Target for this search: a maximum zone-centre phonon frequency without LO shift of 297 cm⁻¹ for CdO (rock salt), within 3 cm⁻¹, set by choosing the pressure. The runs are done with TPSS in VASP 6.6.1. The available settings are 0, 3, 6 and 12 GPa, and runs at settings in between are not possible.

A first run at 0 GPa comes out at 262 cm⁻¹. Too low at the extreme setting means the remaining settings are all on one side. The next run uses 3 GPa and returns 279 cm⁻¹. A straight line through the last two runs reaches the target at about 6.2 GPa. The nearest available setting is 6 GPa, which gives 296 cm⁻¹. Being within the tolerance, this result concludes the search.